Calculations with PBEsol, carried out in VASP 6.6.1, were used to determine the share of K replaced by Rb at which the longitudinal speed of sound of K4ZnP2 (R-3m) equals 3.319 km/s within 0.030 km/s. The search is restricted to the computed settings, namely 25, 50, 75 and 100 %.

Starting at 75 %, the value obtained is 3.129 km/s.

Being too low, the result calls for a second run. With no direction known from one run, 100 % is chosen, giving 2.980 km/s.

From the last two points, a linear estimate puts the target at roughly 43 %. The nearest setting is 50 %, where the result is 3.315 km/s.

The result is close enough to 3.319 km/s, so no further runs are needed. The search took three runs.